Target: a Young's modulus of 237.5 GPa, within 2.0 GPa, among 9 crystals of space group P4/mmm. Each candidate is calculated in turn with MEAM in LAMMPS 22 Jul 2025.

Earlier calculations give the following values of mean nearest-neighbour distance for the candidates.

```
candidate   mean nearest-neighbour distance (Å)
Mn4FeCo3                                 2.4507
MnFe2CoNi8                               2.5055
FeCoNi6                                  2.4937
Fe3Co2Ni                                 2.4658
MnFe2Co9                                 2.5072
Al5CoNi4                                 2.4794
Fe3CoNi2                                 2.4738
FeCo2Ni                                  2.4987
CrFe2CoNi8                               2.5055
```

Previous results for crystals of space group P4/mmm indicate that a larger mean nearest-neighbour distance mostly comes with a higher Young's modulus. Candidates were chosen with this in mind.

Fe3Co2Ni is calculated first. Its Young's modulus comes out as 177.9 GPa. To bring the result up, FeCo2Ni is calculated next, with a larger mean nearest-neighbour distance of 2.4987 Å. It gives 235.9 GPa. This crystal matches the target, so the search is stopped. Total: two runs.